At which biaxial strain in the (110) plane does the density of NaW7 (P-4m2) come to 16.00 g/cm³, to within 0.04 g/cm³? This is answered here by PBE calculations using VASP 6.6.1. No settings other than -3, -1.5, 0, +1.5 and +3 % are available for runs.

The search is begun at -1.5 %, where 16.64 g/cm³ is found. The current value being too high, the next setting is taken on the side indicated by the fact that stretching a crystal usually lowers its density. At +1.5 %, 16.22 g/cm³ is found. From a straight line through the two latest points, the target is expected at about +3.1 %. A run at +3 %, the nearest possible setting, gives 15.99 g/cm³. The result agrees with the target, 16.00 g/cm³, to within the tolerance. The search is therefore stopped.